In this section I look among 9 crystals that contain sodium for one whose effective electron mass is 2.0 mₑ, to within 0.1 mₑ. Each candidate was calculated in turn with TASK, using GPAW. The atomic positions and cell shapes are those obtained by an earlier relaxation with r2SCAN. Earlier calculations provide the minimum direct gap of every candidate, and I collect them here.

| candidate | structure | minimum direct gap (eV) |
|---|---|---|
| Na3Sb | P6_3/mmc | 2.2 |
| NaIrS2 | P-3m1 | 1.9 |
| NaGa2CuTe4 | I-42m | 0.6 |
| Cs2NaYF6 | Fm-3m | 10.2 |
| NaCl | rock salt | 8.8 |
| Cs2NaYCl6 | Fm-3m | 6.7 |
| Na2Mg2SbP | P4mm | 2.4 |
| NaMnBi | P4/nmm | 1.6 |
| NaBiSe2 | R-3m | 2.3 |

For crystals that contain sodium, previous results indicate that the effective electron mass is mostly larger when the minimum direct gap is larger. This tells me which candidate to take next.

1. For Na3Sb, the first candidate, I obtain 0.2 mₑ.
2. Too low. The next choice is therefore Cs2NaYCl6, with a larger minimum direct gap of 6.7 eV. Its result is 1.9 mₑ.

I stop here, since this crystal meets the target of 2.0 mₑ.